# Width of the top valence band as a selection criterion for crystals that contain bromine

Which of 11 crystals that contain bromine has a width of the top valence band of 1.7 eV, within 0.1 eV? The width of the top valence band is calculated with PBE in the unnamed code, one candidate at a time. Earlier calculations give the following values of volume per atom for the candidates.

```
candidate                   volume per atom (Å³)
AgBr (rock salt)                            24.9
TlBr (CsCl type)                            33.3
RbBr (rock salt)                            43.2
CsBr (zinc blende)                          68.7
Cs2AgBiBr6 (Fm-3m)                          37.8
SrBr2 (anatase)                             44.1
CsPbBr3 (cubic perovskite)                  43.3
LiBr (rock salt)                            20.9
KBr (rock salt)                             37.7
BeBr2 (fluorite)                            22.7
NaBr (rock salt)                            27.5
```

For crystals that contain bromine, earlier results suggest that a larger volume per atom usually comes with a smaller width of the top valence band, so the choice follows that trend.

For AgBr, chosen first, the result is 2.2 eV. This is too high, so a crystal with a larger volume per atom is taken next: TlBr, with 33.3 Å³. It gives 1.7 eV. Since this value is within the tolerance of the target, the crystal is the one sought, found after two runs.